A series of PBEsol calculations with VASP was used to identify the biaxial strain in the (001) plane at which the mean nearest-neighbour distance of Mg2Zn3O5 (Imm2) comes to 1.9630 Å, within 0.0006 Å. Calculations are available only at the following settings: -2.25, -1.5, -0.75 and 0 %.

An initial calculation at −0.75 % yields 1.9671 Å.

It is known that stretching a crystal usually moves its atoms apart. As the value so far was too high, the search moved to −1.5 %, where the result was 1.9643 Å.

Since the last step was in the correct direction but insufficient, we continued to −2.25 %, which gives 1.9615 Å.

Between the neighbouring settings −2.25 % and −1.5 %, the computed values enclose the target of 1.9630 Å, yet both lie outside the tolerance. The best available result is therefore that of −1.5 %, 1.9643 Å. On linear interpolation, the target would be reached at approximately −1.85 %.